### Finding the thickness of a film with (001) faces that gives BaO2 (I4/mmm) a chosen electron affinity

The question was at which thickness of a film with (001) faces the electron affinity of BaO2 (I4/mmm) reached 1.48 eV, within 0.02 eV. We answered it with PBE calculations in VASP. Runs were possible only at 3.5, 6.9, 10.4 and 13.8 Å.

A first run at 6.9 Å came out at 1.81 eV. The value lay above the target. One run could not tell us which way to move. At 13.8 Å, we got 1.97 eV.

We had gone the wrong way. We turned back and ran at 3.5 Å. It gave 1.48 eV. This lay within the tolerance of the target, so we stopped.